Calculations with LAK in VASP 6.6.1 are used to search 10 films that contain arsenic for one whose ionisation energy comes to 4.95 eV, allowing a deviation of 0.02 eV, with one candidate calculated at a time. The crystal structures used in these calculations had previously been relaxed with PBEsol. The band gap of each candidate, known from earlier calculations, is listed in the following table.

```
candidate          crystal structure                     film  band gap (eV)
NaBeAs(11-20)               P6_3/mmc                    3.8 Å          2.017
AlGaSbAs(11-20)                 P3m1                    8.3 Å          1.357
B3AsP2(110)                        –  10 Å, As at the surface          0.954
Ga5Sb2As2P(11-20)                R3m                    6.2 Å          0.468
GaIn4As2P3(11-20)                R3m                    4.2 Å          2.030
GaIn4SbAs4(11-20)                R3m                    4.3 Å          1.716
AlGa2SbAs2(010)                 Imm2                    6.2 Å          0.254
In5SbAs4(11-20)                  R3m                    8.7 Å          1.254
GaInAs2(100)                  Pmn2_1                    8.3 Å          1.566
BiAsO4(001)                   I4_1/a                   11.6 Å          3.276
```

Among films that contain arsenic, a larger band gap has mostly gone together with a higher ionisation energy in earlier results, which provides a guide for the search.

1. The first candidate is GaInAs2(100), and its ionisation energy is calculated to be 5.24 eV.
2. Since this is too high, a crystal with a smaller band gap is taken next: In5SbAs4(11-20), with a band gap of 1.254 eV, which gives 5.07 eV.
3. A linear estimate based on the last two results suggests a band gap of about 1.034 eV. Of the remaining crystals, B3AsP2(110) (0.954 eV) lies nearest to this, and its result is 5.49 eV.
4. With B3AsP2(110), the result moves away from the target rather than towards it, indicating that the band gap is not the whole story. The search continues with the remaining candidates. Because the value exceeds the target, Ga5Sb2As2P(11-20) is tried next, since its band gap of 0.468 eV is smaller. It returns 5.08 eV.
5. Drawing a straight line through the two most recent results places the target near a band gap of 0.314 eV, so AlGa2SbAs2(010), the closest of those left at 0.254 eV, is calculated next and yields 4.96 eV.

This crystal is therefore the one that was sought, and the search ends here.